**Searching crystals that contain nickel for a target minimum direct gap**

Using VASP 6.6.1 with r2SCAN, we calculate the minimum direct gap of 12 crystals that contain nickel, one at a time, looking for a value of 1.7 eV within 0.1 eV.

From previous calculations we already know the volume per atom of each candidate. These values are collected in the following table.

| candidate | structure | volume per atom (Å³) |
|---|---|---|
| La2NiHgO6 | R-3 | 13.08 |
| YNbNi2Sn2 | R3m | 19.48 |
| CaZrNi2Sb2 | R3m | 20.35 |
| K2NiF6 | Fm-3m | 14.32 |
| NiP2 | C2/c | 14.64 |
| Cs2NiBrCl5 | I4mm | 30.21 |
| Ti3NiPt2Ge3 | I-4m2 | 16.67 |
| TiNiO3 | R3c | 10.01 |
| Na2NiO2 | Immm | 12.12 |
| Zr2NiPtGe2 | P-4m2 | 18.18 |
| Rb4Ni3Pd3S8 | C2 | 23.69 |
| Ba3SrNi4O8 | Imm2 | 15.27 |

Among crystals that contain nickel, a larger volume per atom has mostly gone with a smaller minimum direct gap in earlier results. This helps us decide which candidate to try.

We start with Cs2NiBrCl5. Its minimum direct gap is calculated to be 0.7 eV. Since the value is too low, we try CaZrNi2Sb2, whose volume per atom is smaller at 20.35 Å³. The result is 0.9 eV. To bring the value up, we pick a crystal with a smaller volume per atom: La2NiHgO6, at 13.08 Å³. This gives 1.3 eV. The value lies below the target, and the next choice is therefore TiNiO3, with a smaller volume per atom of 10.01 Å³. Its result is 2.3 eV. A linear estimate from the last two results suggests a volume per atom of about 11.85 Å³. Among those left, Na2NiO2 is nearest, with 12.12 Å³. Its result is 1.7 eV. This crystal meets the requirement, so no further candidates need to be checked.